### Search of crystals of space group P-3m1 for a wanted Debye temperature

The question was which of 12 crystals of space group P-3m1 has a Debye temperature of 747.8 K, within 20.0 K. The Debye temperature was calculated with PET-OMAD-S in UPET, for one candidate at a time. For each candidate, the mean atomic mass, which was known beforehand, is given in the following table.

```
candidate,mean atomic mass (u)
Ag2W3O9,65.09
BaCd2Sb2,121.13
Ti2MoN3,38.95
Hf2TiC2N,73.81
ScNbTe2,98.27
Ir3Si2,126.57
HfTaAlC,99.61
Sc5InN6,35.30
TaMoC2,75.23
CaAl2C2,23.61
Zr3CN2,52.28
Ca3Tl2Cd,106.90
```

Among crystals of space group P-3m1, earlier results indicate that the Debye temperature is mostly lower where the mean atomic mass is higher. This served as a guide in the search. The first candidate taken was CaAl2C2, and its Debye temperature came out as 823.7 K. To bring the result down, Sc5InN6 was taken next, as its mean atomic mass of 35.30 u is higher. It gave 746.2 K. This lies within the tolerance, and the search was stopped after two runs, with this crystal as the result.